Which strain along [100] under uniaxial stress gives ScGa2InN4 (Pm) the wanted band gap

I looked for the strain along [100] under uniaxial stress that brings the band gap of ScGa2InN4 (Pm) to 1.30 eV, within 0.01 eV, using PBE in Quantum ESPRESSO and trying one setting after another. Runs are possible only at 0, +1.5, +3 and +4.5 %, so that is the set of settings to choose from.

To begin with I tried 0 %, which gave 1.45 eV. Because the run at the end of the range already gave too high a value, the remaining candidates all lay on one side of it. Of those, +1.5 % was next, and it gave 1.38 eV.

Drawing a straight line through the last two results puts the target at roughly +3.2 %. The closest setting I could use was +3 %, and there the result was 1.30 eV. Since this lies within the tolerance, the search was complete after three runs.

To keep things in one place, I have collected all of those runs below, in the order they were made.

| strain (%) | band gap (eV) |
|---|---|
| 0 | 1.45 |
| 1.5 | 1.38 |
| 3 | 1.30 |